### Finding a suitable maximum zone-centre phonon frequency without LO shift among crystals that contain potassium

We ask which of 10 crystals that contain potassium has a maximum zone-centre phonon frequency without LO shift of 181.6 cm⁻¹, within 7.0 cm⁻¹. The maximum zone-centre phonon frequency without LO shift is calculated with r2SCAN in VASP, one candidate at a time.

As a starting point, the following table gives the volume per atom of each candidate, taken from earlier calculations.

```
candidate   structure  volume per atom (Å³)
KAs4BrO6       P6/mmm                 18.07
KIn3Sb2Te2      P-4m2                 39.75
KCdBi          P4/nmm                 33.96
KMgBi          P4/nmm                 33.57
K2PtBr4        P4/mmm                 33.97
KCdSb          P4/nmm                 32.17
KSnSb          P6_3mc                 36.86
KMgAs          P4/nmm                 26.72
KIn3P2Te2       P-4m2                 33.64
K2PdCl4        P4/mmm                 29.11
```

Earlier results give a useful pointer here: among crystals that contain potassium, those with a larger volume per atom tend, in most cases, to have a lower maximum zone-centre phonon frequency without LO shift.

The search starts with KIn3P2Te2, whose maximum zone-centre phonon frequency without LO shift is found to be 306.8 cm⁻¹. Since the value is too high, we move to a crystal with a larger volume per atom, namely KSnSb at 36.86 Å³. Its result is 178.4 cm⁻¹. With KSnSb at 178.4 cm⁻¹, the target is met.